## Searching crystals of space group R-3m that contain palladium for a wanted density

Which of 12 crystals of space group R-3m that contain palladium has a density of 8.657 g/cm³, within 0.200 g/cm³? To answer this, we run MACE-MPA-0 calculations in MACE 0.3.16, one candidate at a time. We already know the mean atomic mass of all candidates, as the following table shows.

```
candidate   mean atomic mass (u)
MgPd4O8                    44.46
Zn2PdPtO4                  62.03
Fe3Pd2                     76.08
BaPd4O8                    53.15
Cu3Pd3Sn2                  93.41
CsPd2O3                    65.62
Li3PdOs3O8                 55.06
PdRuSi4                    53.30
Fe5Pd3Pt2                  98.86
InAgAuPd                  131.52
MnPd                       80.68
Li4AlAgPd2                 46.93
```

Earlier results for crystals of space group R-3m that contain palladium show that those with a higher mean atomic mass mostly have a higher density. I use this to guide the choice.

Our first calculation treats InAgAuPd and gives a density of 12.092 g/cm³. Because the result is too high, we move to a lower mean atomic mass and choose Cu3Pd3Sn2 (93.41 u). Its result is 10.001 g/cm³. From a linear estimate based on the last two results, we expect the target near a mean atomic mass of 68.91 u. The nearest remaining candidate is CsPd2O3, at 65.62 u, which yields 5.610 g/cm³. The last two results suggest, by a straight line, a mean atomic mass of about 84.90 u for the target. Among the candidates left, MnPd (80.68 u) is nearest, and its result is 8.692 g/cm³. The search stops here, after four runs, because this crystal meets the target closely enough.